**Tuning the uniaxial stress of SmS (rock salt) by strain along [110] under uniaxial stress**

The aim is to determine at which strain along [110] under uniaxial stress the uniaxial stress of SmS (rock salt) reaches 0.3 GPa, within 0.1 GPa. This is addressed with calculations at the PET-OMat-S level in UPET. Calculations are available only at -2, -1, +1 and +2 %.

Initially, a run is made at +2 %. It returns 0.7 GPa. The value obtained so far is too high. Since more stretching needs more tensile stress, the next setting is +1 %, which gives 0.3 GPa. With this result inside the tolerance, the search is complete after two runs.